Calculations with rigid-ion Morse in LAMMPS are used to find the biaxial strain in the (100) plane that gives Li2TiO3 (C2/c) a volume per atom of 9.314 Å³, with a tolerance of 0.020 Å³. Runs are available at -1, 0, +1 and +2 % and at no intermediate or further settings.

The first run, at 0 %, gives 9.113 Å³. Because stretching a crystal usually gives it more volume, a value that is too low indicates which side to search. The next setting was +2 %, and the result was 9.328 Å³. This meets the target within the tolerance. The search stops here, with two runs made in total. The interpolated setting that gives exactly 9.314 Å³ is about +1.87 %.